Target ionisation energy in films with (10-10) faces

Search among 12 films with (10-10) faces for an ionisation energy of 5.44 eV (tolerance 0.20 eV). Each candidate run separately, HSE06@PBE in GPAW. Before the runs, all structures had been relaxed with PBEsol.

From earlier calculations, band gap is already available for each candidate:

```
candidate        crystal structure                     film  band gap (eV)
Ga3Sb2As(10-10)                  –  11 Å, As at the surface            1.1
SiC(10-10)                wurtzite          5.3 Å, H-capped            4.4
AlIn3N4(10-10)                   –  12 Å, Al at the surface            1.1
Cs5RbCl6(10-10)              P-3m1                    4.2 Å            4.8
Li2HfF6(10-10)               P-31m                    8.6 Å            9.7
BaP2C(10-10)                  R-3m                    7.5 Å            1.6
AlAs(10-10)               wurtzite                    6.9 Å            2.3
BP(10-10)                 wurtzite                    8.3 Å            1.5
InP(10-10)                wurtzite                   10.8 Å            1.7
GaF3(10-10)                   R-3c                    7.2 Å            5.9
GaInO3(10-10)             P6_3/mmc                    5.8 Å            2.9
AlN(10-10)                wurtzite                    5.4 Å            3.8
```

Among films with (10-10) faces, those with a larger band gap have mostly had a higher ionisation energy in earlier results, so the search uses band gap as a guide.

The first candidate, Ga3Sb2As(10-10), gives 5.03 eV.

This is too low, so the next candidate has a larger band gap: BP(10-10), with 1.5 eV. It gives 5.52 eV.

That meets the target of 5.44 eV, so this crystal is the one looked for. Stopped after two runs.